We look for a crystal with a bulk modulus of 45.51 GPa within 1.00 GPa among 13 crystals of space group I-4m2 that contain selenium. Each candidate gets its own PBEsol calculation in the unnamed code. For each candidate, the table gives the mean nearest-neighbour distance known from earlier calculations.

```
candidate	mean nearest-neighbour distance (Å)
Hg5Se2S3	2.58
In2CuPSe2	2.47
In2CuBiSe2	2.58
Al2CuPSe2	2.37
Ga2CuPSe2	2.36
In2AgBiSe2	2.67
Al2CuAsSe2	2.41
Zn5Se2S3	2.36
Mg2Cd3Se5	2.60
Zn3Cd2SeS4	2.40
Mg3Te2Se	2.69
ZnCd4Te4Se	2.71
In2CuSbSe2	2.56
```

Earlier results for crystals of space group I-4m2 that contain selenium show that those with a larger mean nearest-neighbour distance mostly have a lower bulk modulus. We use this to guide the choice.

The first candidate is Mg3Te2Se, and its bulk modulus comes out as 39.46 GPa.

Since the value is too low, we choose Mg2Cd3Se5, with a smaller mean nearest-neighbour distance of 2.60 Å, and obtain 49.93 GPa.

A straight line through the last two results places the target at a mean nearest-neighbour distance of about 2.64 Å. Among the remaining candidates, In2AgBiSe2 comes nearest, with 2.67 Å, and gives 45.79 GPa.

With this the target 45.51 GPa is reached, and this crystal is our answer. The search uses three runs.